At what biaxial strain in the (100) plane does Ce2BiO2 (I4/mmm) have a density of 8.26 g/cm³, within 0.03 g/cm³? This is determined by calculation, using PBEsol in VASP 6.6.1. Only the settings -3, -1.5, 0, +1.5 and +3 % are available for calculation.

At 0 % the result is 8.58 g/cm³. The value so far is too high. Since stretching a crystal usually lowers its density, the next setting is +3 %, on the side this indicates. It gives 8.28 g/cm³. This meets the target of 8.26 g/cm³ within tolerance. The search is complete after two runs.